### Determination of the pressure that yields a prescribed density in SrTiN2 (P4/nmm)

A sequence of runs with PBEsol in SIESTA is carried out to identify the pressure at which the density of SrTiN2 (P4/nmm) equals 4.74 g/cm³ within 0.03 g/cm³. The settings considered here are restricted to 0, 5, 10, 15 and 20 GPa.

The first run, at 15 GPa, yields 5.23 g/cm³.

It is known that pressure raises the density. With the current value too high, the calculation was therefore repeated at 10 GPa, which yielded 5.08 g/cm³.

A linear estimate from the last two runs places the target near -1.3 GPa. The closest setting available is 0 GPa, and it yields 4.76 g/cm³.

The target is thus reached within the tolerance, and the search was completed after three runs.